This part asks at which pressure the change in volume per atom of ScVSbP (P6_3mc) comes to -5.88 %, with a tolerance of 0.70 %. To answer this, calculations were run with PBE in GPAW. Only a fixed set of settings is available for the runs, namely 5, 10, 15 and 20 GPa.

A first run is made at 10 GPa, and it gives -7.83 %.

This is too low, and one run alone does not show which way to go, so a second run is made at 5 GPa. It gives -4.32 %. The target of -5.88 % lies between the results for 5 GPa and 10 GPa, which are neighbouring settings, but neither result is within the tolerance. The closest is 5 GPa, with -4.32 %. A straight line between the two results reaches the target at about 7.2 GPa.